Question: at what pressure is the minimum direct gap of Rb5PI2 (P4/mmm) equal to 0.80 eV, within 0.02 eV? Method: optB88-vdW calculations with VASP. The structures used here come from an earlier relaxation with PBE+D3(BJ), a different method. The choice is limited to 0, 0.5, 1 and 2 GPa, the only settings at which runs can be made.

The first run, at 0 GPa, gives 0.59 eV. The first result, taken at an end of the range, was too low. That leaves settings on one side only, so we go on with 1 GPa, which yields 0.79 eV. The result is within the tolerance, so no more runs are needed. The search took two runs.